## The strain along a shortest lattice vector under uniaxial stress at which Bi2Te2S (single layer) reaches a target electron affinity

We look for the strain along a shortest lattice vector under uniaxial stress at which the electron affinity of Bi2Te2S (single layer) reaches 4.78 eV within 0.01 eV, and answer this with PBE calculations in GPAW 26.7.0. The available settings are 0, +1.2, +2.4 and +3.6 %, and no others.

We start at 0 % and obtain 4.54 eV. A first result below the target at the outermost setting leaves only one direction open. The search therefore turns to +1.2 % and finds 4.61 eV. A straight line through the last two runs reaches the target at about +4.1 %. The nearest available setting is +3.6 %, and it gives 4.78 eV. This is close enough to the target of 4.78 eV, which ends the search after three runs.